Runs with PBE in VASP determine the biaxial strain in the (100) plane at which ScAlSi2O7 (C2) has a density of 3.32 g/cm³, within 0.01 g/cm³. Only the settings -1.5, -0.75, 0, +0.75 and +1.5 % are available for this search.

The initial setting is 0 %, and the result is 3.37 g/cm³. The current value is too high. It is known that stretching a crystal usually lowers its density. This points the search to +1.5 %, and the run there gives 3.32 g/cm³. This meets the target of 3.32 g/cm³ within the tolerance, so no further run follows.